I searched 8 crystals that contain germanium for a Debye temperature of 292 K within 9 K. The Debye temperature of each candidate was computed individually with MACE-MPA-0 in MACE. Earlier calculations give the mean nearest-neighbour distance for every candidate, as shown below.

| candidate | structure | mean nearest-neighbour distance (Å) |
|---|---|---|
| HfRu2Ge | P4/mmm | 2.687 |
| Na5InGe2 | P2_1/m | 2.900 |
| Ru6Si2Ge | P-62m | 2.401 |
| Mg2SiGeO6 | Cc | 1.763 |
| Ni3RuSi3Ge | R3 | 2.382 |
| CoPd3Si2Ge2 | Pm | 2.405 |
| Th2SiGeO8 | I-4m2 | 1.827 |
| MnPtGe | P4_2/mmc | 2.616 |

Earlier results for crystals that contain germanium show that those with a larger mean nearest-neighbour distance mostly have a lower Debye temperature, and I used this to guide the choice.

A first calculation for Ni3RuSi3Ge gave 435 K.

With the result too high, a larger mean nearest-neighbour distance was called for, and Na5InGe2 (2.900 Å) came next, giving 206 K.

A straight line through the last two results put the target at a mean nearest-neighbour distance of about 2.705 Å. Of the remaining candidates, HfRu2Ge came nearest (2.687 Å) and gave 379 K.

The results and the search rule place the wanted crystal at a mean nearest-neighbour distance between 2.687 Å and 2.900 Å. Because no untried candidate lies in that range, the search ends here after three runs. Of the crystals computed, Na5InGe2 came nearest, at 206 K.